We searched 11 crystals of the NiAs type for one with a lattice parameter a of 3.69 Å, within 0.04 Å, calculating the lattice parameter a of each candidate in turn with r2SCAN in VASP.

The table below gives the mean atomic mass of every candidate, which was known beforehand.

| candidate | mean atomic mass (u) |
|---|---|
| LiBi | 108 |
| NiSb | 90 |
| CoS | 45 |
| TiTe | 88 |
| NbC | 52 |
| NiAs | 67 |
| CoSn | 89 |
| NiBi | 134 |
| FeP | 43 |
| VN | 32 |
| NiS | 45 |

Among crystals of the NiAs type, earlier results indicated that the lattice parameter a was mostly larger where the mean atomic mass was higher. The search was guided by this.

The search began with VN. Its lattice parameter a was calculated as 2.76 Å.

Because the last result was too low, NiSb, with a higher mean atomic mass of 90 u, was calculated next and gave 3.93 Å.

A linear estimate from the last two results placed the target near a mean atomic mass of 78 u. The closest remaining candidate was TiTe (88 u), which gave 3.70 Å.

That result matched 3.69 Å within the tolerance, so the search stopped after three runs.